# Which of the crystals of four elements reaches the wanted mean nearest-neighbour distance

Which of 10 crystals of four elements has a mean nearest-neighbour distance of 2.85 Å, within 0.03 Å? The candidates were calculated one at a time with PBE in SIESTA to answer this. Known values of the mean atomic mass for all candidates are collected in the following table.

```
candidate	mean atomic mass (u)
Al4Sb2PN (R3m)	49.55
InNiCuSn (F-43m)	88.94
Ca2ZrSnO6 (Fm-3m)	38.61
ZrCuSiAs (P4/nmm)	64.44
InCuAg5Sn (Pm)	104.55
Mg8TeSeS6 (Cm)	37.09
BaSnAsI (Pmm2)	114.47
Ta3Nb2VN6 (P31m)	71.97
RbScTi2O6 (I-42m)	32.22
Ba2IClF2 (P4mm)	79.17
```

Earlier results for crystals of four elements show that those with a higher mean atomic mass mostly have a larger mean nearest-neighbour distance, and this guided the choice of candidates. RbScTi2O6 is taken first, and its mean nearest-neighbour distance comes to 2.08 Å. Being too low, the result leads to InNiCuSn, a candidate with a higher mean atomic mass of 88.94 u. Its calculation gives 2.86 Å. The value is close enough to 2.85 Å to identify this crystal as the one sought, after two runs.